Which shear strain between [0001] and [1-100] gives WMoN2 (P-3m1) a mean nearest-neighbour distance of 2.1817 Å, allowing 0.0010 Å? The answer comes from calculations with PET-OMat-S, run in UPET. Runs can only be done at 0, +0.75, +1.5 and +2.25 %. Nothing in between is available.

A first run at 0 % gives a value of 2.1876 Å. With the first run at an extreme setting giving too high a value, there was only one way to go, and +0.75 % was run next, giving 2.1814 Å. That is close enough to the target of 2.1817 Å, so the search stops here after two runs.